This search targets a minimum direct gap of 1.80 eV (within 0.10 eV) among 17 crystals that contain oxygen. I calculate candidates one by one with LDA in GPAW. Before these calculations, I relaxed the crystal structures with a different method, PBEsol.

I use the known mean atomic mass of the candidates, given below, to guide the search.

| candidate | structure | mean atomic mass (u) |
|---|---|---|
| KTi2BiO6 | I-42m | 43.98 |
| HfTi2O6 | C2 | 41.14 |
| KYTi2O6 | P4/mmm | 31.97 |
| LuBi2ClO4 | P4/mmm | 86.55 |
| BeSeO4 | I-4 | 25.33 |
| LiCoO2 | R-3m | 24.47 |
| PbSb2O6 | P-31m | 60.75 |
| SiGeO4 | Pmmm | 27.45 |
| Nb2Sn2Pb4O13 | Imm2 | 69.52 |
| SiGeN2O | Cc | 28.95 |
| ZrTiSnPbO6 | Imm2 | 56.10 |
| HfWO5 | Pmc2_1 | 63.19 |
| SiGe2SnO8 | P3m1 | 35.00 |
| Si2GeO6 | C2 | 24.98 |
| La2Sn2O7 | Fd-3m | 57.02 |
| SrCaSn2O6 | P4/mmm | 46.11 |
| GeSb2O6 | P-31m | 45.79 |

Since earlier results for crystals that contain oxygen mostly pair a higher mean atomic mass with a smaller minimum direct gap, I use the mean atomic mass to pick which candidate to try.

1. I begin with SrCaSn2O6 and find a minimum direct gap of 2.39 eV.
2. With the result above the target, I move to ZrTiSnPbO6, whose mean atomic mass of 56.10 u is higher. The calculation gives 2.13 eV.
3. Drawing a straight line through the two most recent results, I place the target at a mean atomic mass of about 68.78 u. Among those left, Nb2Sn2Pb4O13 (69.52 u) lies nearest and gives 1.83 eV.

The value agrees with 1.80 eV within the tolerance, so this crystal is the answer to the search.